Searching among films that contain oxygen for a crystal with a chosen ionisation energy

Target for this search: an ionisation energy of 3.9 eV, within 0.2 eV, among 11 films that contain oxygen. Candidates are calculated in turn with PBE in GPAW.

Each candidate's mean nearest-neighbour distance, taken from earlier calculations, appears in the following table.

```
candidate       crystal structure    film  mean nearest-neighbour distance (Å)
MgO(001)                rock salt  17.0 Å                               2.1218
SnO2(100)                  rutile   7.2 Å                               2.0424
Na6PbO5(100)                 I4mm  11.7 Å                               2.2229
Sr2HfO4(010)                 Pbam   5.2 Å                               2.1657
KLaTi2O6(100)               I-42m  11.1 Å                               2.0080
PbAs2O6(11-20)              P-31m   5.0 Å                               1.8288
Rh2O3(0001)                  R-3c   7.0 Å                               1.9936
ZrHf2TiO8(010)               Cmm2   6.8 Å                               1.9601
ZnP2O6(001)                  C2/c   4.7 Å                               1.5764
YBiO3(11-20)                 P3m1   5.6 Å                               2.1493
YNbO4(001)                   P2/c   5.3 Å                               1.9239
```

Guiding the choice is a rule from earlier results for films that contain oxygen: as mean nearest-neighbour distance rises, ionisation energy mostly falls.

For the first candidate, MgO(001), the ionisation energy comes out at 5.2 eV. Since the result is too high, Na6PbO5(100) is chosen next for its larger mean nearest-neighbour distance of 2.2229 Å, and it gives 3.6 eV. Joining the last two results by a straight line gives a mean nearest-neighbour distance of about 2.2039 Å. Sr2HfO4(010), with 2.1657 Å, is nearest among those left and yields 4.0 eV. This crystal is the one that was looked for, and the search ends here.